The task is to find the strain along [111] under uniaxial stress at which Sr2ZrTiO6 (Fm-3m) has a minimum direct gap of 2.341 eV. A deviation of 0.005 eV is allowed. Each run is a calculation with PBEsol, done in VASP 6.6.1. Only the following settings can be computed: 0, +1, +2 and +3 %.

First, a run at 0 %. This gives 2.411 eV.

Step 2. The value from the first run is too high. That run used an end setting, so all remaining settings lie on one side of it. We take +1 % next. The result is 2.377 eV.

The last two runs define a straight line. On it, the target lies at roughly +2.1 %. The closest setting we can use is +2 %, which gives 2.340 eV.

The target of 2.341 eV is reached within the tolerance. The search ends after three runs.